Task: find, among 10 crystals that contain bromine, a crystal whose band gap is 1.4 eV (tolerance 0.2 eV). Method: HSE06@PBE, program: GPAW, one candidate per run. The structures used here are those relaxed with r2SCAN. The following table lists the mean atomic mass of the candidates, which is known beforehand.

| candidate | mean atomic mass (u) |
|---|---|
| CaLiBr3 (cubic perovskite) | 57.35 |
| In2BrCl (Amm2) | 86.25 |
| In4BrCl3 (Cm) | 80.69 |
| Cs2SnPbBr6 (Fm-3m) | 107.12 |
| CsCdBr2Cl (P4/mmm) | 88.12 |
| RbPbBr3 (Pnma) | 106.48 |
| Cs2SeBr6 (Fm-3m) | 91.58 |
| Rb2IBrO6 (R3m) | 47.37 |
| K5Br2Cl3 (C2/m) | 46.16 |
| CsCaBr3 (cubic perovskite) | 82.54 |

Earlier results for crystals that contain bromine show that those with a higher mean atomic mass mostly have a smaller band gap. This guides the choice of the next candidate.

We start with RbPbBr3. The result is 3.6 eV.

To lower the result, Cs2SnPbBr6 is taken next, with a higher mean atomic mass of 107.12 u. It gives 1.5 eV.

The result is within the tolerance, so this is the crystal that was looked for.